The target is a density of 5.52 g/cm³ for GaInTeSe (Fmmm), with a tolerance of 0.01 g/cm³, and the setting to be varied is the biaxial strain in the (001) plane. The calculations are done with r2SCAN in GPAW 26.7.0. For this question, the available settings are 0, +0.75, +1.5 and +2.25 %. Runs at any setting in between cannot be made.

At 0 %, the first run gives a value of 5.68 g/cm³.
Stretching a crystal usually lowers its density, as is known from physics. With the current value too high, this fixes the side on which the next setting lies, and +1.5 % was therefore run. Its result was 5.57 g/cm³.
A linear estimate from the last two points puts the target at roughly +2.18 %. The next run is therefore made at +2.25 %, the nearest available setting, and gives 5.52 g/cm³.
With this result the target of 5.52 g/cm³ is met within the tolerance, and the search ends.